Our target is a lattice parameter a of 5.1332 Å for KNO3 (R3m), with a tolerance of 0.0200 Å. The setting we vary is the pressure, and each run uses PET-MAD-S 1.6+D3(BJ) in UPET. The available settings are 0, 4, 8 and 16 GPa. Calculations at any other setting cannot be requested.

We start at 0 GPa and obtain 5.4459 Å. So far the result is too high, and pressure usually shortens the lattice parameters. The search therefore moves to 8 GPa, on the side that corrects this, and obtains 5.2744 Å. Drawing a straight line through the last two results, we expect the target near 14.6 GPa. We run the closest available setting, 16 GPa, and get 5.1407 Å. This meets the target within the tolerance, and the search is complete after three runs.